The task is to find the pressure that brings the change in volume per atom of GeTe (R3m) to −7.6 %, within 0.3 %. Each run is a PBE calculation in CP2K. Only the settings 1, 2, 3 and 4 GPa are open to us.

The search starts at 4 GPa, which gives −9.3 %. The first run used an extreme setting. Its value is too low. Only settings on one side remain. The next run uses 2 GPa. It gives −5.4 %. A linear estimate from the last two runs points to about 3.1 GPa. The closest setting we can use is 3 GPa. The result there is −7.5 %. The target was −7.6 %. This result lies within the tolerance, so we stop after three runs.

Here is the full list of runs, in the order in which they were made.

| pressure (GPa) | change in volume (%) |
|---|---|
| 4 | −9.3 |
| 2 | −5.4 |
| 3 | −7.5 |